Which biaxial strain in the (10-10) plane brings the strain normal to the plane of Zn3HgS4 (P3m1) to 1.873 %, within 0.200 %? The answer is sought with MACE-MPA-0 in MACE 0.3.16. Calculations are available only at the following settings: -2, -1, +1 and +2 %.

We start at +1 % and obtain −0.881 %. So far the result is too low. It is known that a crystal that is stretched in a plane usually gets thinner across it. The search therefore continues with −2 % and obtains 1.901 %. This lies within the tolerance of the target, so the search ends after two runs.